Which of the 11 crystals of space group P6_3/mmc that contain oxygen has a formation energy of -1.71 eV/atom, to within 0.05 eV/atom? The formation energy is calculated for one candidate at a time with PW91 in SIESTA. Each candidate's mean nearest-neighbour distance has already been calculated. The values are summarised in the table below.

```
candidate,mean nearest-neighbour distance (Å)
InNiO3,1.9556
ScInO3,2.1048
InCuO2,1.9470
InCoO3,1.9771
GaCuO2,1.9109
GaInO3,2.0253
AlInO3,1.9644
InFeO3,2.0346
NaNbO2,2.2112
MnInO3,2.0038
AlCuO2,1.8942
```

For crystals of space group P6_3/mmc that contain oxygen, earlier calculations indicate that a lower formation energy mostly accompanies a larger mean nearest-neighbour distance. The candidates are ranked accordingly.

For the first candidate, InNiO3, the result is -1.17 eV/atom.

The result lies above the target. We therefore move to a larger mean nearest-neighbour distance and try GaInO3 (2.0253 Å), which gives -1.73 eV/atom.

As this falls within the tolerance, the search ends with this crystal after two runs.